### Target mean nearest-neighbour distance for Cd2SeS (R3m): search over biaxial strain in the (0001) plane

The biaxial strain in the (0001) plane is sought at which Cd2SeS (R3m) has a mean nearest-neighbour distance of 2.5668 Å, to within 0.0020 Å. The mean nearest-neighbour distance is calculated with PBEsol using GPAW. Calculations are available only at the following settings: 0, +1, +2 and +3 %.

Starting at +3 %, the calculation returns 2.5708 Å.

It is known that stretching a crystal usually moves its atoms apart. As the value was too high, the search moved to +1 %, and the result was 2.5543 Å.

With the target between the results at +1 % and +3 %, +2 % is chosen next. The result is 2.5625 Å.

The search ends without a match. The settings +2 % and +3 % are adjacent, and their results bracket the target of 2.5668 Å, yet both fall outside the tolerance. The closest result, 2.5708 Å, belongs to +3 %. A straight line between the two results meets the target at approximately +2.5 %.